### Finding the biaxial strain in the (11-20) plane that gives HfMoN2 (P-3m1) a target density

This page tracks a search for the biaxial strain in the (11-20) plane that brings the density of HfMoN2 (P-3m1) to 11.401 g/cm³ within 0.020 g/cm³, with each run done in VASP 6.6.1 at the r2SCAN level. The calculations can only be carried out at -1.6, -0.8, 0, +0.8 and +1.6 %, so the answer has to come from among these settings.

At 0 %, the first calculation yields 11.518 g/cm³. Our current value is too high. Physics points the way here: stretching a crystal usually lowers its density. Following that, we moved to +1.6 % and obtained 11.284 g/cm³. From a straight line through the previous two points, the target should lie at roughly +0.80 %. Running at the nearest setting, +0.8 %, gives 11.401 g/cm³. With that, the result sits within the tolerance of the target, and the search closes after three runs.